Adjusting the share of Ga replaced by Al to obtain a target Poisson's ratio for Ga4Sb3P (Amm2)

To locate the share of Ga replaced by Al giving a Poisson's ratio of 0.2789 (within 0.0006) for Ga4Sb3P (Amm2), a series of PET-OMAD-S calculations was run in UPET. The grid of settings comprised 0, 25, 50, 75 and 100 % only.

The initial setting was 25 %, giving 0.2775. The value was too low. To establish which way to proceed, a second run was carried out at 75 %, with the result 0.2827.

According to a linear estimate based on the last two runs, the target lay at about 38 %. The next run was therefore made at 50 %, giving 0.2806. No setting met the tolerance. The target of 0.2789 lay between the results for 25 % and 50 %, which are neighbouring settings, but neither result was close enough. The closer one was 25 %, with 0.2775. Linear interpolation between the two results placed the target at about 36 %.